At what biaxial strain in the (001) plane does Al2GaAs2P (Cm) reach a mean nearest-neighbour distance of 2.3842 Å, to within 0.0010 Å? Calculations with SevenNet-0+D3(BJ) in SevenNet 0.13.0 answer this. Any answer must be taken from the settings that can actually be run, which are -2.25, -1.5, -0.75 and 0 %.

A first calculation at -2.25 % yields 2.3716 Å.

The value so far is too low. Since stretching a crystal usually moves its atoms apart, the next run moves to -0.75 %, which gives 2.3840 Å. With 2.3840 Å at -0.75 %, the target of 2.3842 Å is met, after two runs in total.